**Search over pressure for a target mean nearest-neighbour distance in InSbSe3 (R3m)**

This section describes a search for the pressure that brings the mean nearest-neighbour distance of InSbSe3 (R3m) to 2.7329 Å, within a tolerance of 0.0030 Å. All runs used PET-OMAD-S in UPET. Runs could be performed only at 0, 2, 4 and 8 GPa.

The search begins at 0 GPa, with a result of 2.7675 Å. Our value is too high. We know that pressure usually brings the atoms closer together, so the next setting to try is 4 GPa, and it yields 2.7326 Å.

This is within the tolerance, so the search is complete. An interpolation between the runs places the exact target of 2.7329 Å at about 3.97 GPa.